Using MACE-MPA-0 in MACE, we calculate the minimum optical phonon frequency of 14 crystals that contain phosphorus one by one until a value of 27 cm⁻¹, within 4 cm⁻¹, turns up.

The candidates and their bulk modulus, as found in earlier calculations, are these:

| candidate | bulk modulus (GPa) |
|---|---|
| Nb5P6 (P6_3/mcm) | 119.36 |
| Ga7InAs3P5 (Cm) | 75.07 |
| NbP (WC type) | 199.51 |
| Al3In2As3P2 (R3m) | 72.48 |
| CaZrP2 (R-3m) | 76.92 |
| In6As4PN (Pm) | 60.56 |
| TaNb3P3C (R3m) | 160.18 |
| Al6AsP5 (Cm) | 77.19 |
| Ga6AsP5 (C2) | 79.66 |
| Y2PCl3 (P4/mmm) | 53.90 |
| In6PN5 (Cm) | 97.39 |
| TaNbP2 (Pc) | 214.10 |
| Al6As3P2N (P3m1) | 85.23 |
| In3B2Sb4P (R3m) | 46.82 |

The choice is guided by earlier results for crystals that contain phosphorus, where a higher bulk modulus mostly went along with a higher minimum optical phonon frequency. Candidate one: Ga6AsP5. Result: 91 cm⁻¹. The value is above the target. A lower bulk modulus is therefore sought, and In3B2Sb4P (46.82 GPa) is calculated next, giving 18 cm⁻¹. A straight line through the last two results puts the target at a bulk modulus of about 50.87 GPa. Of the remaining candidates, Y2PCl3 comes closest, with 53.90 GPa, and gives 29 cm⁻¹. The search is complete: Y2PCl3 gives 29 cm⁻¹, found in three runs.